# The in-plane stress of Cs2PtCl6 (Fm-3m) as a function of biaxial strain in the (001) plane

The aim is to find the biaxial strain in the (001) plane at which the in-plane stress of Cs2PtCl6 (Fm-3m) reaches −0.208 GPa, within 0.040 GPa. This is determined by a series of PBEsol calculations in SIESTA. Within this study, a crystal can be evaluated at -1.5, -0.75, +0.75 and +1.5 % only.

Starting at +1.5 %, one obtains 0.330 GPa. So far the value is too high. It is known that more stretching needs more tensile stress. The search therefore moves to −0.75 %, and the result is −0.223 GPa. The result lies within the tolerance, so the search is concluded.